The question is at which biaxial strain in the (001) plane the band gap of B4PN3 (Cm) reaches 1.35 eV, within 0.03 eV. Calculations with r2SCAN in VASP answer it. Each run must use one of the settings -1.5, -0.75, 0, +0.75 and +1.5 %.

At 0 % the result is 1.68 eV.

The value is too high. One run gives no direction. The second run, at −1.5 %, yields 1.33 eV.

This value counts as a match for the target of 1.35 eV. The search ends here.

Interpolating between the runs gives about −1.414 % for exactly 1.35 eV.